We are looking among 10 films that contain silicon for one with an ionisation energy of 8.2 eV, give or take 0.1 eV. Each candidate is calculated separately with PW91 in GPAW. The atoms sit where a prior PBE relaxation put them.

Here is the band gap of each candidate, as found in earlier calculations.

```
candidate,crystal structure,film,band gap (eV)
TiSiO4(100),Cmmm,15.7 Å,0.9
SiGeO4(110),C222_1,5.1 Å,4.2
CdSiAs2(11-20),–,"8 Å, As at the surface",0.3
Si3N4(0001),–,"7 Å, N at the surface",1.9
MgSiN2(010),Pna2_1,16.2 Å,3.0
Si15Sb2N18(0001),–,"7 Å, Sb at the surface",1.5
Si3Ge4SnPbC(010),Cm,3.9 Å,0.6
SiSn(11-20),R-3m,"4.2 Å, H-capped",1.8
SnSiO4(100),P-42_1m,9.1 Å,1.9
SiO2(0001),P3_121,7.4 Å,3.7
```

In earlier results for films that contain silicon, the ionisation energy was mostly higher where the band gap was larger. This tells us which candidate to try next.

The first candidate is SiGeO4(110), and its ionisation energy comes out as 8.5 eV. Since that is too high, we choose SiO2(0001), with a smaller band gap of 3.7 eV, and obtain 8.2 eV. So this crystal is the one we were looking for.